## Selecting among antimony-doped crystals by change in volume per atom

Which of 11 antimony-doped crystals has a change in volume per atom of 2.5 %, within 0.1 %? The change in volume per atom is calculated with PBEsol in VASP, one candidate at a time.

Previous calculations supply the distance to the site's neighbours for all candidates. They are collected in the following table.

| candidate | crystal structure | defect | mean distance to neighbours (Å) |
|---|---|---|---|
| MgSiN2 | I-42d | Sb-doped, cell of 40 atoms | 2.33 |
| Na2GeO3 | Cmc2_1 | Sb-doped, cell of 36 atoms | 1.99 |
| BaTi2PbO6 | I4mm | Sb-doped, cell of 40 atoms | 2.56 |
| Si7Ge | P-43m | Sb-doped, cell of 32 atoms | 2.57 |
| Cs2AgBiBr6 | Fm-3m | Sb-doped, cell of 40 atoms | 2.79 |
| Mg6ZnO7 | C2/m | Sb-doped, cell of 42 atoms | 2.33 |
| TiFe2Sn | Heusler | Sb-doped, cell of 32 atoms | 2.56 |
| ZnHgS2 | R3m | Sb-doped, cell of 28 atoms | 2.66 |
| ZnCdSnO4 | Imma | Sb-doped, cell of 28 atoms | 2.07 |
| Si5Sn | I-4m2 | Sb-doped, cell of 30 atoms | 2.58 |
| NbCrN | P4/nmm | Sb-doped, cell of 24 atoms | 2.35 |

Guide for the search: in earlier results for antimony-doped crystals, a larger distance to the site's neighbours mostly came with a smaller change in volume per atom.

First comes Sb-doped ZnCdSnO4, whose change in volume per atom is 1.2 %. The result is too low. With a smaller distance to the site's neighbours of 1.99 Å, Sb-doped Na2GeO3 is next and gives 2.5 %. This crystal is the one sought, and the search ends.